### Screening crystals that contain magnesium for a chosen isotopically pure lattice thermal conductivity at 300 K

Among 15 crystals that contain magnesium, I want the one whose isotopically pure lattice thermal conductivity at 300 K comes to 8.7 W/(m K) within 1.0 W/(m K). The isotopically pure lattice thermal conductivity at 300 K is calculated with r2SCAN in VASP, candidate by candidate. The candidates with their known mean atomic mass:

| candidate | mean atomic mass (u) |
|---|---|
| MgO (zinc blende) | 20.2 |
| MgCdO2 (I-42d) | 42.2 |
| Mg2ZnCdO4 (R-3m) | 36.3 |
| Rb2Mg2SbP (P4mm) | 62.0 |
| MgCN2 (R-3m) | 16.1 |
| Mg3BN3 (P4/mmm) | 18.0 |
| MgTe (P4_2/mnm) | 76.0 |
| CsMg4P3 (P4/mmm) | 40.4 |
| NaMgSb (P4/nmm) | 56.4 |
| CsMgSb (P4/nmm) | 93.0 |
| RbMgSb (P4/nmm) | 77.2 |
| MgSe (rock salt) | 51.6 |
| MgCdSe2 (P-4m2) | 73.7 |
| KMgSb (P4/nmm) | 61.7 |
| Mg3BeSe4 (P-43m) | 49.7 |

I go by a trend from earlier results for crystals that contain magnesium: the ones with a higher mean atomic mass mostly have a lower isotopically pure lattice thermal conductivity at 300 K.

1. First candidate: MgCN2. Its isotopically pure lattice thermal conductivity at 300 K comes out as 28.9 W/(m K).
2. Above target, so I go to Mg2ZnCdO4, with a higher mean atomic mass of 36.3 u, and get 8.3 W/(m K).

This is the crystal I was looking for, and the search ends after two runs.